In this exercise I search 16 crystals that contain niobium for a density of 6.4 g/cm³, within 0.2 g/cm³, calculating one candidate at a time with r2SCAN in the unnamed plane-wave code.

Below is the mean atomic mass of all candidates, known before the search.

| candidate | mean atomic mass (u) |
|---|---|
| TaNbO5 (P2_1/m) | 50.6 |
| Nb2Mo3 (C2/m) | 94.7 |
| Sr5Ta2Nb2O15 (P-3m1) | 51.1 |
| Sr2ZrNbO6 (P4/mmm) | 45.5 |
| Nb8Au (I4/mmm) | 104.5 |
| ZrNbSiN (R3m) | 56.6 |
| NbCo6W (P-6m2) | 78.8 |
| TaNbMoC3 (I4mm) | 67.6 |
| HfNb2VC4 (R3m) | 57.9 |
| Li2NbBiO6 (P4/m) | 41.2 |
| Nb4As3C (P3m1) | 76.1 |
| TaNbMo4P6 (Cm) | 70.3 |
| Ti3NbMn4 (Pmmm) | 57.0 |
| Nb2Al3Ni (P6_3/mmc) | 54.2 |
| NbNiGe2 (P4/nmm) | 74.2 |
| HfTa2Nb2N5 (I4/mmm) | 79.6 |

I choose the candidates using a trend from earlier results: among crystals that contain niobium, the density is mostly higher where the mean atomic mass is higher.

For TaNbO5, the first candidate, I get a density of 6.0 g/cm³. I need a higher value, so I go to a crystal with a higher mean atomic mass. For ZrNbSiN, with 56.6 u, I get 6.4 g/cm³. So this crystal is the one I wanted, and I stop here.